For ZrO2 (P4_2/nmc), the biaxial strain in the (001) plane giving a band gap of 4.83 eV within 0.03 eV is sought through r2SCAN calculations in Quantum ESPRESSO. All structures had previously been relaxed at the PBE level. Runs are available at -2, -1, 0, +1 and +2 % and at no intermediate values.

We start at 0 % and obtain 4.63 eV. The value falls short of the target. Since a single run gives no direction, we try +2 % next, obtaining 4.23 eV. A straight line through the last two runs reaches the target near -1.0 %. The nearest available setting, -1 %, gives 4.73 eV. Following a straight line through the latest pair of runs points to roughly -1.6 %. The calculation at -2 % returns 4.81 eV. This lies within the tolerance of the target, so the search ends after four runs.